This entry seeks the pressure at which CdC6 (P6/mmm) has a density of 2.7 g/cm³. A deviation of 0.1 g/cm³ is accepted. The runs use PET-OMat-S in UPET 0.3.1. The permitted settings are 0, 1.5, 4.5 and 6 GPa. Runs at other settings are not possible.

Starting at 6 GPa gives a value of 3.3 g/cm³.

The result up to now is too high. The relevant fact is that pressure raises the density. This points toward 4.5 GPa. At 4.5 GPa the value is 3.1 g/cm³.

By a linear estimate, the target lies near 1.5 GPa. The next run uses 1.5 GPa, which is nearest. It gives 2.7 g/cm³.

This is close enough to the target. No further runs are needed.